Of 16 films that contain vanadium, one is sought whose density of states near the Fermi level comes to 0.28 states/eV per atom, within 0.03 states/eV per atom. Each candidate is calculated in turn with PBEsol in VASP.

The table gives the mean nearest-neighbour distance of the candidates, known from earlier calculations.

| candidate | crystal structure | film | mean nearest-neighbour distance (Å) |
|---|---|---|---|
| VCuTeO(100) | P4/nmm | 7.2 Å | 2.1694 |
| HfVNiSi2(100) | I-4m2 | 5.6 Å | 2.4036 |
| V2RuMo(110) | Heusler | 6.4 Å | 2.5341 |
| VCo2MoSi2(100) | Pmn2_1 | 7.1 Å | 2.3088 |
| V2SiC(11-20) | R-3m | 4.3 Å | 2.0581 |
| NbVS4(100) | Cmmm | 8.2 Å | 2.3037 |
| Ta2VC3(010) | C2/c | 9.3 Å | 2.1057 |
| VO2(100) | rutile | 11.4 Å | 1.8437 |
| V4GaS8(001) | F-43m | 9.5 Å | 2.2547 |
| Ti2V2CN(100) | C2/m | 3.4 Å | 1.9540 |
| TiVO4(100) | Cmmm | 12.9 Å | 1.8345 |
| VN(11-20) | wurtzite | 4.5 Å | 1.8425 |
| TaVO4(100) | Cmmm | 9.8 Å | 1.9161 |
| VAl3(100) | I4/mmm | 3.7 Å | 2.6323 |
| Ti2VN3(001) | I4/mmm | 18.8 Å | 2.0287 |
| VRuSi(110) | half-Heusler | 6.0 Å | 2.3854 |

The search is guided by a trend seen in earlier results for films that contain vanadium: where the mean nearest-neighbour distance is larger, the density of states near the Fermi level is mostly higher as well.

For the first candidate, TaVO4(100), the density of states near the Fermi level comes out as 0.41 states/eV per atom. The value is too high. With a smaller mean nearest-neighbour distance of 1.8345 Å, TiVO4(100) is next and gives 0.29 states/eV per atom. This is the crystal that was looked for, and the search stops here.